This search looks for the strain along [010] under uniaxial stress at which the band gap of MgCu2SiSe2S2 (Fmm2) equals 1.635 eV, with a tolerance of 0.007 eV. The calculations are done with r2SCAN+D3(BJ) in GPAW 26.7.0. The crystal structures were relaxed beforehand with r2SCAN. Runs can be performed at 0, +1, +2 and +3 % and at no other settings.

Run one is made at 0 % and gives 1.667 eV.
A value too high at the extreme setting leaves settings on one side only. Of these, +2 % comes next. Its result is 1.579 eV.
A linear estimate from the last two results puts the target near +0.7 %. The closest setting available, +1 %, gives 1.632 eV.
The target was 1.635 eV. This result is within the tolerance, so no further run is needed.